**A target elastic constant C33 among crystals of space group P-62m**

There are 11 crystals of space group P-62m to choose from, and the target is an elastic constant C33 of 629.3 GPa, within 20.0 GPa. Each candidate gets its own r2SCAN calculation in the unnamed code. The table below lists the volume per atom of each candidate, taken from earlier calculations.

| candidate | volume per atom (Å³) |
|---|---|
| BaCl2 | 29.445 |
| YAgGe | 20.659 |
| ThCs2F6 | 19.370 |
| Mg3ZnIn2 | 21.735 |
| ThK2F6 | 15.817 |
| TaW2N3 | 10.370 |
| Ta2VN3 | 10.802 |
| TaN | 11.362 |
| Fe6Ge2C | 11.113 |
| ThRb2F6 | 17.339 |
| TaC | 12.115 |

For crystals of space group P-62m, earlier calculations suggest that the elastic constant C33 is mostly lower when the volume per atom is larger. The choice of candidates follows that trend.

1. The first candidate is Ta2VN3, and its elastic constant C33 comes out as 700.3 GPa.
2. Too high, then. Next is TaC, whose volume per atom of 12.115 Å³ is larger, and it yields 582.6 GPa.
3. Joining the last two results with a straight line points to a volume per atom of roughly 11.594 Å³. That makes TaN, with 11.362 Å³, the next choice. It returns 697.3 GPa.

In the end, no crystal turned up. Between 11.362 Å³ and 12.115 Å³ is where the volume per atom of the sought crystal ought to fall, according to both the rule behind the search and the values obtained so far, but every candidate not yet tried lies outside that band. The best near miss was TaC, at 582.6 GPa.